To find a crystal among 15 crystals of space group Cmmm that contain platinum with a mean nearest-neighbour distance of 2.655 Å, within 0.010 Å, the candidates were calculated one by one with PBE, using GPAW 26.7.0. The table below gives the mean atomic mass of every candidate, which was known beforehand.

```
candidate	mean atomic mass (u)
CoNiPt2	126.95
Al3PtRh2	80.31
Co2PdPt	104.84
Fe5Pt2Ru	96.31
LaNi4Pt	94.79
CoPtF4	55.00
Ni3Pt	92.79
Co2PtRh	103.96
AlCu2Pt	87.29
NiCu2Pt	95.22
Co2NiPt	92.91
Al7Pt	47.99
AuPt	196.03
CoPt3Si8	72.40
Al8CoCuPt2	60.71
```

The choice was guided by earlier results for crystals of space group Cmmm that contain platinum, in which a higher mean atomic mass mostly went with a larger mean nearest-neighbour distance. The first candidate was AuPt, whose mean nearest-neighbour distance came out as 2.827 Å. This was too high, so a crystal with a lower mean atomic mass was tried next: CoNiPt2, with a mean atomic mass of 126.95 u. It gave 2.654 Å. With 2.654 Å, CoNiPt2 met the target, and the search ended after two runs.